# Step by step: choosing the pressure for a wanted density in Ba2N (R-3m)

Here we want to know what pressure brings the density of Ba2N (R-3m) to 4.864 g/cm³, within a tolerance of 0.020 g/cm³. Each step is a calculation with PBE using GPAW. In this tutorial, the only settings we can run are 0, 0.5, 1 and 2 GPa.

At 0 GPa, the first run comes out at 4.447 g/cm³. So far the value is too low. Since pressure raises the density, the next setting should lie on the side this points to, so we try 0.5 GPa. It gives 4.561 g/cm³.

A straight line through the last two runs reaches the target at about 1.83 GPa. The nearest available setting is 2 GPa, which gives 4.870 g/cm³. We are now within the tolerance, which ends the search after three runs.